Which of 11 films that contain iodine has a surface energy of 0.37 J/m², within 0.02 J/m²? The surface energy is calculated for one candidate at a time, with PET-OMAD-S in UPET.

Earlier calculations provide the mean nearest-neighbour distance of every candidate. The values are shown below.

| candidate | crystal structure | film | mean nearest-neighbour distance (Å) |
|---|---|---|---|
| Mg2AsI(11-20) | R3m | 11.0 Å | 2.5880 |
| CuTe2I(100) | P2_1/c | 7.9 Å | 2.5487 |
| Cs2SnI6(111) | Fm-3m | 13.3 Å | 3.1113 |
| LuCuIN(11-20) | P3m1 | 7.4 Å | 2.1101 |
| Li3ICl2(110) | I4/mmm | 5.5 Å | 2.4936 |
| InI(001) | Cmcm | 11.7 Å | 3.2001 |
| YTi2S4I(101) | P4/mmm | 12.4 Å | 2.4020 |
| Hg2AsI(11-20) | R3m | 6.7 Å | 2.5913 |
| CsI(110) | CsCl type | 19.1 Å | 3.8653 |
| CuI(110) | zinc blende | 18.9 Å | 2.5533 |
| AlCu2IN2(100) | I-4m2 | 7.6 Å | 1.9949 |

In the earlier results for films that contain iodine, the surface energy was mostly lower for crystals whose mean nearest-neighbour distance is larger. This trend guided the order in which candidates were examined.

The first candidate is Hg2AsI(11-20), and its surface energy comes out as 0.09 J/m². With the result too low, AlCu2IN2(100) is taken next, as its mean nearest-neighbour distance of 1.9949 Å is smaller. It gives 0.37 J/m². The target 0.37 J/m² is thereby met, so this crystal was taken as the one looked for.